Using the unnamed code with r2SCAN, I determine at which share of Se replaced by S the density of Ga2TeSe2 (I4_1md) is 4.41 g/cm³, to within 0.03 g/cm³. The protocol allows runs at 0, 25, 50, 75 and 100 % and at no other settings.

At 50 %, the first calculation yields 4.55 g/cm³.

The value is too high, but I do not yet know the direction. At 0 %, I obtain 4.84 g/cm³.

Drawing a straight line through the last two runs puts the target at roughly 74 %. I take 75 %, the nearest available, and get 4.39 g/cm³.

The result lies within the tolerance. I end the search after three runs.

Below, the runs described in this protocol are given in the order in which I made them.

| share replaced (%) | density (g/cm³) |
|---|---|
| 50 | 4.55 |
| 0 | 4.84 |
| 75 | 4.39 |